Which pressure gives TiCu3O4 (P2/m) a lattice parameter a of 5.25 Å within 0.01 Å? Calculations with PBEsol in VASP 6.6.1 answer this. Only 0, 1.5, 3 and 4.5 GPa can be used as settings for the runs.

At 0 GPa, the first calculation yields 5.38 Å. The search moves to 3 GPa, because the value is too high and pressure usually shortens the lattice parameters. The result there is 5.25 Å. This meets the target within the tolerance, which ends the search.